### Searching for a wanted density across crystals that contain phosphorus

Our goal is a crystal with a density of 4.7 g/cm³, within 0.1 g/cm³, chosen from 12 crystals that contain phosphorus. The calculations use WC in GPAW, and we run them for one candidate at a time. We already know the mean atomic mass of every candidate. It is shown in the table below.

| candidate | structure | mean atomic mass (u) |
|---|---|---|
| Ga2AsP | R3m | 61 |
| Ga4AsP3 | P-43m | 56 |
| GaB3Sb2P2 | Cmm2 | 51 |
| Ga4Sb2AsP | I-4 | 79 |
| Ga3AsP2 | P3m1 | 58 |
| Ga2In2AsP3 | Amm2 | 67 |
| AlInAsP | Pmm2 | 62 |
| Cu3P | ReO3 type | 55 |
| ScP2 | P6/mmm | 36 |
| GaInAsP | P3m1 | 73 |
| Al4As3P | Amm2 | 45 |
| GaIn2Sb2P | Imm2 | 96 |

When we choose among the candidates, a pattern from earlier results helps. In crystals that contain phosphorus, those with a higher mean atomic mass mostly also have a higher density.

The first candidate is ScP2. Its density comes out as 3.6 g/cm³.

Too low, so next comes Ga2In2AsP3 with a higher mean atomic mass of 67 u, giving 4.7 g/cm³.

This falls within the tolerance, so the search is complete after two runs, and this crystal is our answer.